At which biaxial strain in the (001) plane does the density of Ta2O5 (Pmmn) come to 7.703 g/cm³, within 0.030 g/cm³? We answer this with calculations using PBEsol in VASP. Calculations were possible only at -2.4, -1.2, 0, +1.2 and +2.4 %.

At 0 %, the first calculation gives 7.584 g/cm³. The value so far is too low. Since stretching a crystal usually lowers its density, the next setting should lie on the side that corrects this, so we try -2.4 %, which gives 7.833 g/cm³. From the last two runs, a linear estimate gives about -1.1 %. We take the nearest available setting, -1.2 %, and obtain 7.713 g/cm³. That is close enough to the target of 7.703 g/cm³, and the search stops after three runs.